Target: a lattice parameter c of 10.1086 Å for MgTi2O5 (Cmcm), within 0.0200 Å. The share of Ti replaced by Zr is varied in HSE06 runs with the unnamed plane-wave code. The only available settings are 0, 25, 50, 75 and 100 %.

The search starts at 75 %, which gives 10.3162 Å. This is above the target. With a single run the direction is unclear, so 100 % is tried next: 10.4447 Å.

From the last two runs, a straight line points to about 35 %. Running at the nearest setting, 25 %, gives 10.0989 Å. This is within tolerance of the target, so the search ends.